The question here is at which pressure the lattice parameter a of Hf2Sn2TeS7 (Cm) reaches 12.47 Å, within 0.02 Å. We answer it with PBEsol calculations in VASP. Runs can be done at 0, 2, 4 and 6 GPa, but not at any setting in between or beyond.

A first calculation at 2 GPa yields 12.59 Å. The current result is too high. Given that pressure usually shortens the lattice parameters, the setting 4 GPa is the sensible next step, and it yields 12.46 Å. This result is close enough, so no further runs are needed. Exactly 12.47 Å would correspond to about 3.85 GPa, interpolating between the runs.